Calculations with PBE+D3(BJ) in SIESTA, carried out for one candidate at a time, are used to find which of 14 crystals that contain lithium has a minimum direct gap of 7.6 eV within 0.2 eV. The table below lists the volume per atom of each candidate, taken from earlier calculations.

```
candidate            volume per atom (Å³)
LiGaCl4 (C2/m)                       21.2
Li3As (P6/mmm)                       20.8
LiAgSe (P4/nmm)                      17.4
LiBO2 (I-42d)                         7.2
Li2O (antifluorite)                   8.0
Li6IClO2 (P4/mmm)                    12.5
Li2SO4 (P2_1/c)                      11.7
SrLi2SnS4 (I-42m)                    21.9
LiC (Immm)                           11.3
BaLiP (P-62m)                        25.0
Li3Bi (Fm-3m)                        17.7
LiAgCl2 (R-3m)                       18.8
LiBr (NiAs type)                     19.8
Ba2NaLiP2 (P-62m)                    26.4
```

Earlier calculations on crystals that contain lithium indicate that volume per atom and minimum direct gap mostly move in opposite directions: a larger volume per atom usually accompanies a smaller minimum direct gap. The candidates are chosen accordingly.

For the first candidate, Ba2NaLiP2, the calculation gives 0.8 eV. A result below the target calls for a crystal with a smaller volume per atom. The next candidate, LiBO2 (7.2 Å³), gives 7.5 eV. The result matches the target of 7.6 eV within the tolerance, so this is the crystal that was looked for.